Goal: among 9 crystals of space group P-6m2, a crystal with an elastic constant C11 of 193 GPa (within 5 GPa). Each candidate was run singly with rVV10 in the unnamed code.

Known from previous calculations, the formation energy of the candidates was as follows.

| candidate | formation energy (eV/atom) |
|---|---|
| WMoTe2Se2 | -0.29 |
| TaWTe4 | -0.10 |
| WMo3S8 | -0.95 |
| NbWS4 | -1.02 |
| NbWMo2S8 | -0.99 |
| WMoSe2S2 | -0.73 |
| W3MoS8 | -0.92 |
| TiMoTe4 | -0.35 |
| ReSeS | -0.18 |

Among crystals of space group P-6m2, a higher formation energy had mostly gone with a lower elastic constant C11 in earlier results. The search was steered by this.

The search began with WMoTe2Se2. Result: 143 GPa. Since the value was too low, the next candidate needed a lower formation energy. WMoSe2S2, at -0.73 eV/atom, was run and gave 193 GPa. That matched the target of 193 GPa within the tolerance, and the search among crystals stopped here.